Locating a specified band gap among crystals of four elements

The search covers 12 crystals of four elements. Target: a band gap of 2.00 eV, tolerance 0.07 eV. Each candidate is calculated separately with PBEsol+D3(BJ) in PySCF. The crystal structures were relaxed beforehand with a different method, r2SCAN.

Known mean atomic mass for all candidates:

| candidate | structure | mean atomic mass (u) |
|---|---|---|
| CsGeI2Br | P4/mmm | 107.8 |
| Cd5TeSe2S2 | I-4m2 | 91.2 |
| Ca2SiGeO6 | Fm-3m | 27.7 |
| Al4SbAsP2 | R3m | 45.8 |
| Sr2SiGeO6 | Fm-3m | 37.2 |
| AlGaInSb3 | P3m1 | 96.1 |
| AlGaInP3 | P3m1 | 50.7 |
| AlTlPN | Pmc2_1 | 69.1 |
| HgSiSbAs | I2_12_12_1 | 106.3 |
| Cd2HgTe2Se | P3m1 | 126.6 |
| Ba2SiGeO6 | Fm-3m | 47.1 |
| SrBiAsO6 | P312 | 51.9 |

Earlier results for crystals of four elements show that a higher mean atomic mass mostly goes with a smaller band gap. This guides the choice among crystals of four elements.

The first candidate is Al4SbAsP2, with a band gap of 0.20 eV.

To raise the value, a crystal with a lower mean atomic mass is taken: Ca2SiGeO6, at 27.7 u. Its result is 1.96 eV.

This crystal is the one sought. The search is complete.